The task is to find, among 8 crystals that contain tellurium, one with a minimum direct gap of 2.75 eV within 0.06 eV. Candidates are calculated one after another using RPBE+D3 in GPAW. The geometries come from an earlier relaxation with LDA. Each candidate is listed below together with its mean atomic mass, which is known in advance.

| candidate | structure | mean atomic mass (u) |
|---|---|---|
| Cd2TeSe | R3m | 107.8 |
| Cd2TeSe | P-4m2 | 107.8 |
| BaAuTeF | P4/nmm | 120.2 |
| BaCuTeF | P4/nmm | 86.9 |
| BaAgTeF | P4/nmm | 97.9 |
| BaLiTeF | P4/nmm | 72.7 |
| Cd6TeSe2S3 | Cm | 88.0 |
| Cd2TeSe | P3m1 | 107.8 |

Previous work on crystals that contain tellurium shows that a higher mean atomic mass mostly comes with a smaller minimum direct gap, which gives us a sensible order in which to try the candidates.

We start with BaAgTeF. Its minimum direct gap is calculated to be 1.91 eV.

To bring the value up, we pick a crystal with a lower mean atomic mass: BaCuTeF, at 86.9 u. This gives 0.98 eV.

Against expectation, the result for BaCuTeF is further from the target. This shows that the mean atomic mass alone does not determine the outcome. We continue the search. Since the value is too low, we try BaLiTeF, whose mean atomic mass is lower at 72.7 u. The result is 2.72 eV.

This crystal meets the requirement, so no further candidates need to be checked.